**Finding the biaxial strain in the (0001) plane that gives MoTeS (R3m) a target in-plane stress**

For MoTeS (R3m), I want the biaxial strain in the (0001) plane that puts the in-plane stress at -6.24 GPa, within 0.60 GPa. The runs use PBE+rVV10L in VASP 6.6.1. The available settings are -3, -1.5, +1.5 and +3 %, and I have no runs between them.

The run at +3 % comes first and gives 5.32 GPa. Because more stretching needs more tensile stress and the current value is too high, the next setting to try is -1.5 %. It gives -3.12 GPa. Drawing a straight line through the last two results, I expect the target at about -3.2 %. At -3 %, the nearest setting, I get -6.62 GPa. This result is within the tolerance, which ends the search after three runs.